## Selecting one of the lead-doped crystals by change in volume per atom

This section records a search among 12 lead-doped crystals for one with a change in volume per atom of 2.355 %, within 0.100 %. Each candidate was calculated in turn with r2SCAN+rVV10 in the unnamed plane-wave code.

Values of the distance to the site's neighbours from earlier calculations are available for all candidates. They are listed here.

```
candidate,crystal structure,defect,mean distance to neighbours (Å)
BaCu2O2,I4_1/amd,"Pb-doped, cell of 30 atoms",2.4301
ZnO,zinc blende,"Pb-doped, cell of 32 atoms",2.3096
GaInSb2,P3m1,"Pb-doped, cell of 36 atoms",2.9062
CaTiGeO5,C2/c,"Pb-doped, cell of 32 atoms",2.0260
Zr2Hf2TiN5,R3m,"Pb-doped, cell of 40 atoms",2.4343
Li5Al4,C2/m,"Pb-doped, cell of 72 atoms",3.0034
ZnSnP2,I-42d,"Pb-doped, cell of 40 atoms",2.5950
SiBi4Te7,P-3m1,"Pb-doped, cell of 48 atoms",3.2095
AlInP2,P-4m2,"Pb-doped, cell of 32 atoms",2.6870
SiSn6O8,F-43m,"Pb-doped, cell of 30 atoms",2.2255
InAgO2,R-3m,"Pb-doped, cell of 28 atoms",2.2619
VO2,P4_2/mnm,"Pb-doped, cell of 24 atoms",2.1470
```

For lead-doped crystals, earlier results indicate that a larger distance to the site's neighbours mostly goes with a smaller value of change in volume per atom, and I chose the candidates with this in mind.

The first candidate is Pb-doped ZnO, and its change in volume per atom comes out as 3.581 %. Since the result is too high, the next candidate has a larger distance to the site's neighbours. I chose Pb-doped ZnSnP2 (2.5950 Å), which gives 0.521 %. A straight line through the last two results puts the target at a distance to the site's neighbours of about 2.4239 Å. Of the remaining candidates, Pb-doped BaCu2O2 comes closest (2.4301 Å), and it gives 3.679 %. The linear estimate from the last two results is a distance to the site's neighbours of about 2.4992 Å. Among the remaining crystals, Pb-doped Zr2Hf2TiN5 with 2.4343 Å is nearest, and its result is 2.437 %. This crystal meets the target of 2.355 %, and I ended the search here.